**Tuning Al7Cu2Ru5 (P4/mmm) to a wanted volume per atom by varying the biaxial strain in the (001) plane**

At what biaxial strain in the (001) plane does Al7Cu2Ru5 (P4/mmm) reach a volume per atom of 13.450 Å³, to within 0.020 Å³? Calculations with r2SCAN in VASP can settle this. The settings available are 0, +0.8, +1.6 and +2.4 %. No other values can be run.

The run at 0 % is the starting point, and it yields 13.179 Å³.

The value so far is too low. Since stretching a crystal usually gives it more volume, the next setting to try is +0.8 %, and that gives 13.314 Å³.

The linear estimate through the last two runs is about +1.61 %. Running the nearest setting, +1.6 %, gives 13.451 Å³.

That is within the tolerance, so the search stops here.